Target density of states near the Fermi level 1.8 states/eV per atom, tolerance 0.1 states/eV per atom, among 10 films with (111) faces that contain titanium. Calculations one candidate at a time, PBE in GPAW.

Earlier calculations give the following mean nearest-neighbour distance for the candidates.

| candidate | crystal structure | film | mean nearest-neighbour distance (Å) |
|---|---|---|---|
| Ti(111) | fcc | 19.0 Å | 2.843 |
| TiBe3B2(111) | – | 11 Å, Ti at the surface | 2.012 |
| TiAl2(111) | fluorite | 17.8 Å | 2.662 |
| Ti4Ni3W2(111) | – | 10 Å, W at the surface | 2.455 |
| TiTa4(111) | – | 10 Å, Ti at the surface | 2.713 |
| Ti2Ni(111) | – | 10 Å, Ti at the surface | 2.516 |
| Ti3Ag(111) | Cu3Au type | 4.7 Å | 2.761 |
| Ti4Ni3Mo2(111) | – | 10 Å, Mo at the surface | 2.454 |
| TiCo2Si3(111) | – | 12 Å, Ti at the surface | 2.318 |
| Ti2Co3Si4(111) | – | 9 Å, Ti at the surface | 2.311 |

For films with (111) faces that contain titanium, mean nearest-neighbour distance and density of states near the Fermi level have mostly risen together in earlier results: a larger mean nearest-neighbour distance, a higher density of states near the Fermi level. Candidates are picked accordingly.

Run 1: TiTa4(111). Result 1.4 states/eV per atom. A larger mean nearest-neighbour distance should raise the result. Candidate Ti(111) (2.843 Å) gives 1.8 states/eV per atom. Ti(111) meets the target with 1.8 states/eV per atom, after two runs.